## Na3BrCl2 (P-6m2): biaxial strain in the (0001) plane needed for a given strain normal to the plane

The biaxial strain in the (0001) plane is sought at which the strain normal to the plane of Na3BrCl2 (P-6m2) comes to 0.7 %, to within 0.1 %. Runs use SevenNet-0 with SevenNet. The entries for this crystal cover -3, -1.5, +1.5 and +3 % and no other settings.

The search begins at -3 % with a result of 1.4 %. The value so far is too high. Since a crystal that is stretched in a plane usually gets thinner across it, the next run uses +1.5 %, which gives -0.6 %. Drawing a straight line through the last two runs puts the target near -1.4 %. The closest available setting is -1.5 %, which gives 0.7 %. This is within the tolerance of the target, and the search ends after three runs.

Below is a list of all runs, in the order in which they were made.

```
strain (%)	normal strain (%)
-3	1.4
1.5	-0.6
-1.5	0.7
```